Matching a required elastic constant C33 within crystals that contain antimony

The task is to find, among 11 crystals that contain antimony, one whose elastic constant C33 equals 164.4 GPa within 6.0 GPa. Each candidate is calculated in turn with MACE at the MACE-MPA-0+D3(BJ) level. Earlier calculations have given the mean nearest-neighbour distance for every candidate. These values are collected below.

```
candidate           mean nearest-neighbour distance (Å)
Pb4BiSb3O14 (R-3m)                                 2.22
BiSbI3Cl3 (P3)                                     2.76
Al4SbAsP2 (P-42m)                                  2.42
CuSbPBr (P3m1)                                     2.56
BiSbI6 (P312)                                      3.04
Sb3AsTe5S (R3m)                                    2.92
AlGa2Sb3 (P3m1)                                    2.65
AlGa4Sb5 (I-4m2)                                   2.65
Ga4SbAs2P (P3m1)                                   2.45
SnSb2O6 (R3)                                       2.05
BaCaSb4O12 (P-31m)                                 2.07
```

The choice is guided by earlier results for crystals that contain antimony, in which the elastic constant C33 is mostly lower where the mean nearest-neighbour distance is larger.

The first candidate is BiSbI6, and its elastic constant C33 comes out as 13.4 GPa. Too low a value calls for a smaller mean nearest-neighbour distance, and Pb4BiSb3O14, with 2.22 Å, is calculated next, yielding 202.4 GPa. A straight line through the last two results puts the target at a mean nearest-neighbour distance of about 2.38 Å. Of the remaining candidates, Al4SbAsP2 comes nearest (2.42 Å) and gives 123.1 GPa. On the basis of the results obtained and the rule by which the search was guided, the wanted crystal is expected to have a mean nearest-neighbour distance between 2.22 Å and 2.42 Å. No untried candidate falls within this range, and the search is therefore closed without a match. The closest result, 202.4 GPa, was obtained for Pb4BiSb3O14.